Which of 11 crystals that contain germanium has a maximum lasting d-shell moment of 3.279 μB, to within 0.100 μB? To answer this, the maximum lasting d-shell moment is calculated for one candidate at a time, with PBEsol+DMFT in w2dynamics 1.1.5 on the bands of Quantum ESPRESSO 7.5. The calculations use structures that had previously been relaxed with r2SCAN. DMFT describes the paramagnet at 600 K.

The table below lists the maximum instantaneous d-shell moment of each candidate, taken from earlier calculations.

```
candidate             max. instantaneous moment of a d shell (μB)
CaNiGe (P4/nmm)                                               1.0
CoPtSiGe (Pmc2_1)                                             1.3
PdGe (zinc blende)                                            0.8
Ti2SiGe (P2_1/c)                                              1.6
MnCoRhGe (F-43m)                                              3.8
GaNi4Ge3 (Im-3m)                                              1.0
Ti2MoSi4Ge2 (C222)                                            1.7
HfTaV2Ge2 (P4mm)                                              1.8
Mn4Co2SiGe (P-4m2)                                            3.3
TaVGe (I4/mmm)                                                2.1
Sc2Ga4FeGe2 (I4/mmm)                                          1.7
```

Among crystals that contain germanium, a larger maximum instantaneous d-shell moment has mostly gone together with a larger maximum lasting d-shell moment in earlier results, and this is used to choose among the candidates. First, GaNi4Ge3 is calculated, giving 0.036 μB. As the result lies below the target, the next choice is Mn4Co2SiGe, with a larger maximum instantaneous d-shell moment of 3.3 μB. It gives 2.984 μB. The last two results, taken on a straight line, point to a maximum instantaneous d-shell moment of about 3.5 μB. We therefore take MnCoRhGe, whose maximum instantaneous d-shell moment of 3.8 μB is nearest, and obtain 3.683 μB. At this point the search stops. To fit, a crystal would need a maximum instantaneous d-shell moment somewhere between 3.3 μB and 3.8 μB, as the rule behind the search and the values obtained so far suggest. None of the untried candidates has a maximum instantaneous d-shell moment in that interval. The nearest value was 2.984 μB, for Mn4Co2SiGe.